Goal: find the pressure at which the mean nearest-neighbour distance of MgZnO2 (P3m1) equals 1.9666 Å to within 0.0010 Å. Method: PBEsol calculations in VASP. Runs can be done at 0, 1.5, 3 and 6 GPa, and at no other setting.

The first setting tried is 0 GPa, which gives 1.9732 Å.

At this point the result is too high. It is known that pressure usually brings the atoms closer together. Applying this, the next setting is 3 GPa, and the run gives 1.9595 Å.

The linear estimate from the last two runs is about 1.4 GPa. At 1.5 GPa, the nearest available setting, the result is 1.9664 Å.

This lies within the tolerance around the target, and the search is complete after three runs.

For reference, the runs described so far are given below in the order of calculation.

| pressure (GPa) | mean nearest-neighbour distance (Å) |
|---|---|
| 0 | 1.9732 |
| 3 | 1.9595 |
| 1.5 | 1.9664 |